Calculations with r2SCAN in VASP are used to track down the biaxial strain in the (10-10) plane at which the in-plane stress of LuCuSn (P6_3mc) comes to -1.500 GPa, allowing a margin of 0.300 GPa. Runs are available at -1.6, -0.8, +0.8 and +1.6 % and at no other settings.

Starting at -1.6 %, the calculation returns -2.826 GPa. It is known that more stretching needs more tensile stress. Since the value found so far is too low, the search shifts accordingly to +0.8 %, where the result is 1.311 GPa. A linear estimate from the last two runs points to roughly -0.83 %, so the next run uses the nearest available setting, -0.8 %, and yields -1.364 GPa. This is within the tolerance of the target value, so no further runs are needed.

For reference, all of these runs are collected here in the sequence in which they were made.

| strain (%) | in-plane stress (GPa) |
|---|---|
| -1.6 | -2.826 |
| 0.8 | 1.311 |
| -0.8 | -1.364 |